**Searching films that contain aluminium for a crystal of given ionisation energy**

The task is to find which of 13 films that contain aluminium reaches an ionisation energy of 5.249 eV ±0.060 eV. Candidates are run one by one with HSE06+D3(BJ) in VASP 6.6.1. Geometries come from an earlier relaxation with PBEsol. Earlier calculations give the band gap of each candidate:

```
candidate          crystal structure    film  band gap (eV)
Al2Ga3Sb5(100)                  Imm2   8.7 Å          1.209
Al5Sb2P3(100)                  I-4m2   8.1 Å          1.275
Al5As4P(100)                    Imm2   6.0 Å          0.862
AlTlAsP(11-20)                  P3m1  10.3 Å          1.153
AlB3As2P2(010)                    Cm   3.4 Å          2.072
Al2PN(11-20)                     R3m   8.6 Å          1.429
Na3AlP2(001)                    Ibam   4.5 Å          1.306
AlGaPN(11-20)                   P3m1   5.2 Å          1.974
AlGaSbP(11-20)                  P3m1   4.1 Å          2.264
AlH3(010)                       Pnnm  11.0 Å          3.985
AlSb(110)                zinc blende   4.4 Å          2.025
AlGa3As2P2(11-20)                R3m   9.8 Å          1.470
AlN(10-10)                  wurtzite   8.1 Å          3.743
```

Among films that contain aluminium, those with a larger band gap have mostly had a higher ionisation energy in earlier results. That guides which candidate to try.

Starting with AlGa3As2P2(11-20): 5.657 eV.

Above the target. A smaller band gap is tried with AlTlAsP(11-20) (1.153 eV), which gives 5.262 eV.

That is the one, so no further candidates need to be checked.